The aim is an in-plane stress of 1.489 GPa for La2MgIn9 (P-3m1), within 0.200 GPa. The biaxial strain in the (0001) plane required is searched for with PET-OMat-S in UPET 0.3.1. No settings other than -3, -1.5, +1.5 and +3 % were considered in the runs.

At +1.5 %, the first run yields 1.114 GPa.

It is known that more stretching needs more tensile stress. As the current value is too low, +3 % is run next and gives 1.990 GPa.

The target of 1.489 GPa falls between the results for +1.5 % and +3 %, which are adjacent settings, yet neither result is within the tolerance. +1.5 % comes closest, at 1.114 GPa. A straight line between the two results gives about +2.1 %.